At which biaxial strain in the (100) plane does the mean nearest-neighbour distance of KMgAs (P4/nmm) reach 2.963 Å, within 0.004 Å? We answer this with calculations using PBE in VASP. Runs are available at -3, -1.5, 0, +1.5 and +3 % and at no other settings.

We start at 0 % and get 2.988 Å. Our current value is too high. Because stretching a crystal usually moves its atoms apart, the next run uses -1.5 %, and the result is 2.961 Å. This result is close enough to the target, so the search stops after two runs. An interpolation between the runs puts the exact target of 2.963 Å at about -1.39 %.